**Which of the crystals of space group C2/m has the wanted band gap**

Among 12 crystals of space group C2/m, which one has a band gap of 1.836 eV, within 0.070 eV? rSCAN calculations in GPAW 26.7.0 are run for one candidate at a time. Geometries were not relaxed here. They were taken from a relaxation with r2SCAN.

Candidates and their known mean atomic mass:

<table>
<tr><th>candidate</th><th>mean atomic mass (u)</th></tr>
<tr><td>Y3ScGa2N6</td><td>44.6</td></tr>
<tr><td>ScGa2In3N6</td><td>51.1</td></tr>
<tr><td>Ta2Se5</td><td>108.1</td></tr>
<tr><td>NaN3</td><td>16.3</td></tr>
<tr><td>YSc4InN6</td><td>39.0</td></tr>
<tr><td>LaSc4InN6</td><td>43.1</td></tr>
<tr><td>LiPSe2</td><td>49.0</td></tr>
<tr><td>IrSe2</td><td>116.7</td></tr>
<tr><td>ZrHfSn2S8</td><td>63.6</td></tr>
<tr><td>IrTe2</td><td>149.1</td></tr>
<tr><td>AgPSe2</td><td>74.2</td></tr>
<tr><td>HfTaC2</td><td>95.9</td></tr>
</table>

For crystals of space group C2/m, earlier results indicate that the band gap is mostly smaller where the mean atomic mass is higher. The search uses this to decide which candidate to try.

Run 1 is IrSe2. Its band gap comes out as 0.000 eV. Too low. Next is a crystal with a lower mean atomic mass, ZrHfSn2S8 at 63.6 u. Result: 0.692 eV. Below the target. A lower mean atomic mass is needed, so YSc4InN6 comes next, with 39.0 u. Its result is 1.188 eV. That is too low. So the next candidate has a lower mean atomic mass: NaN3, with 16.3 u. It gives 4.440 eV. The search ended without a match after four runs. The results so far and the search rule place the wanted mean atomic mass between 16.3 u and 39.0 u. None of the untried candidates falls in that range. The closest result was that of YSc4InN6, with 1.188 eV.